# Setting the mean nearest-neighbour distance of Si3GeC2 (C222) by adjusting the pressure

The question here is at which pressure the mean nearest-neighbour distance of Si3GeC2 (C222) reaches 1.9787 Å, to within 0.0020 Å. We answer it with PBEsol calculations in GPAW 26.7.0. Any answer must be taken from the settings that can actually be run, which are 0, 3, 6 and 9 GPa.

At 0 GPa, the first value obtained is 2.0039 Å. The current value is too high. It is known that pressure usually brings the atoms closer together, so 6 GPa is the sensible next step. The run at 6 GPa gives 1.9789 Å. This meets the target of 1.9787 Å within the tolerance, so no further runs are needed.